Finding the biaxial strain in the (001) plane at which WO3 (P4/nmm) reaches a target maximum zone-centre phonon frequency without LO shift

At which biaxial strain in the (001) plane the maximum zone-centre phonon frequency without LO shift of WO3 (P4/nmm) comes to 1104 cm⁻¹, within 6 cm⁻¹, is settled here by calculations with WC in SIESTA. Within this work, runs are possible at -1.6, -0.8, 0, +0.8 and +1.6 % and at no other settings.

At 0 %, the first run yields 1042 cm⁻¹. This is too low, and a single run does not show which way to go, so a second run is made at -1.6 %. It gives 1101 cm⁻¹. With this value inside the tolerance, the search is complete after two runs.